For ZnGaTlO4 (R3m), the biaxial strain in the (10-10) plane was sought at which the volume per atom equals 12.11 Å³, within 0.01 Å³. The answer was obtained from PET-MAD-S 1.6+D3(BJ) calculations in UPET. The settings at which runs are possible are limited to 0, +0.75, +1.5 and +2.25 %.

The first run, at +2.25 %, gave 12.34 Å³. The run so far gave a value that is too high, and stretching a crystal usually gives it more volume. This points towards +0.75 %, which was run next and gave 12.19 Å³. The last two runs, joined by a straight line, reach the target at about −0.05 %. The run at 0 %, the nearest available setting, gave 12.12 Å³. The target of 12.11 Å³ is met within the tolerance, so no further runs were needed.

The table below gives every run mentioned above, in the sequence in which it was carried out.

| strain (%) | volume per atom (Å³) |
|---|---|
| 2.25 | 12.34 |
| 0.75 | 12.19 |
| 0 | 12.12 |